Using VASP with PBEsol, the minimum direct gap is calculated for one candidate at a time, to find which of 9 crystals of space group P-4m2 has a value of 0.192 eV, within 0.040 eV.

Earlier calculations give the mean nearest-neighbour distance for every candidate, as shown in the following table.

| candidate | mean nearest-neighbour distance (Å) |
|---|---|
| MgZn3O4 | 1.97 |
| CsKZnSe2 | 2.91 |
| AlGa7As8 | 2.45 |
| AlGa2InP4 | 2.39 |
| LiIn3Sb2Te2 | 2.78 |
| AlGa3As2P2 | 2.40 |
| ZrSeO | 2.26 |
| ZrHfO4 | 2.07 |
| Zn3HgSe4 | 2.47 |

Among crystals of space group P-4m2, the minimum direct gap has mostly been found to decrease as the mean nearest-neighbour distance becomes larger in earlier results, so this helped decide which candidate to try next. The first candidate is ZrSeO, and its minimum direct gap comes out as 0.815 eV. The result lies above the target, so AlGa3As2P2 is tried next, as its mean nearest-neighbour distance is larger (2.40 Å). It gives 1.150 eV. With AlGa3As2P2, the value moved away from the target instead of closer, which shows that the mean nearest-neighbour distance does not decide everything. The search therefore continues. Since the result is above the target, a crystal with a larger mean nearest-neighbour distance is chosen next. This is LiIn3Sb2Te2, whose mean nearest-neighbour distance is 2.78 Å, and it gives 0.184 eV. This matches the target of 0.192 eV within the tolerance, so the search among the crystals ends here.